To find out which pressure gives Ba2TiSnO6 (P4/mmm) a change in volume per atom of -5.3 %, within 0.2 %, we carry out a series of SevenNet-l3i5 calculations in SevenNet 0.13.0. Calculations are available only at the following settings: 3, 6, 9 and 12 GPa.

At 12 GPa, the first run gives -6.6 %.
The opening run was placed at the edge of the range of settings. Its result fell short of the target, which leaves only the settings on one side to explore. Moving to 6 GPa gives -3.6 %.
A straight line through the last two runs reaches the target at about 9.4 GPa. The nearest available setting is 9 GPa, which gives -5.2 %.
Since this agrees with -5.3 % within the tolerance, the search is complete after three runs.